Search for the biaxial strain in the (010) plane at which ZrS2 (P2_1/c) reaches a target effective hole mass

The biaxial strain in the (010) plane at which the effective hole mass of ZrS2 (P2_1/c) equals 0.431 mₑ within 0.002 mₑ is sought. Calculations are carried out with PBEsol in GPAW. No setting other than -1.6, -0.8, 0, +0.8 and +1.6 % can be used in a run.

The first run is made at +0.8 % and gives 0.448 mₑ. With the value too high and the direction unknown, the next run is placed at +1.6 %, where 0.542 mₑ is found. To reverse the last change, which led away from the target, the next run is placed at 0 %. The result is 0.430 mₑ. With this result inside the tolerance, the search is complete after three runs. For a result of exactly 0.431 mₑ, interpolation between the runs gives a setting of approximately +0.044 %.